We determine the biaxial strain in the (0001) plane at which Zn5Se4S (R3m) has a density of 5.096 g/cm³. The tolerance is 0.005 g/cm³. Calculations use PET-MAD-S 1.6+D3(BJ) as implemented in UPET 0.3.1. Calculations are available only at -0.5, 0, +0.5 and +1 %.

Our first run uses 0 % and returns 5.164 g/cm³. The current result is too high. It is known that stretching a crystal usually lowers its density. This points to +0.5 %, which yields 5.129 g/cm³. We draw a straight line through the last two results. It reaches the target at about +0.97 %. At +1 %, the nearest option, we obtain 5.093 g/cm³. This agrees with the target within the tolerance, and the search ends.